For Ta4Nb2N3 (Cm) I look for the share of N replaced by C that brings the density to 13.27 g/cm³ within 0.03 g/cm³. The runs are PBEsol calculations done in VASP. The available settings are limited to 0, 33.3, 66.7 and 100 %. No other settings can be run.

Beginning with 0 %, I get 13.36 g/cm³. The first run used a setting at one end of the available range, and its result was too high. Only the settings on one side of it are left, so I run 33.3 % next. It gives 13.20 g/cm³. Since the settings 0 % and 33.3 % are adjacent and bracket 13.27 g/cm³ without either coming within the tolerance, no setting satisfies the target. I take 33.3 %, with 13.20 g/cm³, as the closest result. Linear interpolation between the two suggests about 19 %.